Finding a crystal with a chosen formation energy among crystals of space group P-42m

Which of 11 crystals of space group P-42m has a formation energy of -0.4391 eV/atom, within 0.0300 eV/atom? We calculate the formation energy for one candidate at a time, using PBEsol in Quantum ESPRESSO. Earlier calculations give the volume per atom of each candidate. The table below lists these values.

```
candidate    volume per atom (Å³)
YAlGa2N4                   12.628
Mg3Sb2As2P2                26.509
AlGa2InP4                  21.400
Ga5CuSe8                   23.145
AlGa2SbN4                  12.804
In5CuSe8                   27.096
Ba3CaZr4O12                14.245
TaCu2AgSe4                 23.828
Tl5CuSe8                   28.288
Ga4SbAs2P                  23.388
Al2GaInN4                  11.819
```

Among crystals of space group P-42m, a larger volume per atom has mostly gone with a higher formation energy in earlier results. This helps us decide which candidate to try. We begin with Ga5CuSe8. Its formation energy comes out as -0.5300 eV/atom. The result falls short of the target. So we look for a larger volume per atom and take TaCu2AgSe4, with 23.828 Å³. Its result is -0.4489 eV/atom. This is within the tolerance of the target, so this crystal is the one we were looking for.